# Which of the bismuth-doped crystals has the wanted substitution energy?

Using PBE in VASP 6.6.1, we calculate the substitution energy of 11 bismuth-doped crystals one at a time until one reaches 2.27 eV, within 0.08 eV. From earlier calculations, each candidate has the following distance to the site's neighbours:

\begin{tabular}{lrrr}
\hline
candidate & crystal structure & defect & mean distance to neighbours (Å) \\
\hline
Hf3TeS5 & – & Bi-doped, sheet, cell of 36 atoms & 3.10 \\
Hf3Ge3N8 & P-6 & Bi-doped, cell of 28 atoms & 2.20 \\
Si2GeSn & R3m & Bi-doped, cell of 28 atoms & 2.81 \\
Cd6SeS5 & P3m1 & Bi-doped, cell of 36 atoms & 2.82 \\
TiNb2MoN4 & P-6m2 & Bi-doped, cell of 32 atoms & 2.39 \\
Cd2TeSe & P3m1 & Bi-doped, cell of 36 atoms & 2.88 \\
Cd3SeS2 & C2 & Bi-doped, cell of 24 atoms & 3.23 \\
CaLa2SnO6 & R-3 & Bi-doped, cell of 40 atoms & 2.23 \\
MgCu4Sn & F-43m & Bi-doped, cell of 24 atoms & 3.03 \\
HfSnO4 & Pmn2\_1 & Bi-doped, cell of 24 atoms & 2.22 \\
Sn2SeS3 & Ima2 & Bi-doped, cell of 24 atoms & 2.81 \\
\hline
\end{tabular}

For bismuth-doped crystals, earlier results link a larger distance to the site's neighbours to a lower substitution energy in most cases. We let this steer the search. Our first choice, Bi-doped HfSnO4, yields 2.54 eV. That is too high, so we turn to a crystal with a larger distance to the site's neighbours: Bi-doped CaLa2SnO6, with 2.23 Å. It gives 2.87 eV. The result for Bi-doped CaLa2SnO6 moves away from the target, against the rule of thumb, so the distance to the site's neighbours does not decide everything. We need a lower value, so we choose Bi-doped TiNb2MoN4, with a larger distance to the site's neighbours of 2.39 Å. Its result is 6.34 eV. The value for Bi-doped TiNb2MoN4 departs from the target, against expectation. We keep in mind that the distance to the site's neighbours is only a guide, and go on. Since the value lies above the target, we move to a larger distance to the site's neighbours and take Bi-doped Cd3SeS2, at 3.23 Å. It yields 2.22 eV. The result lies within the tolerance of the target, which makes this the crystal we seek.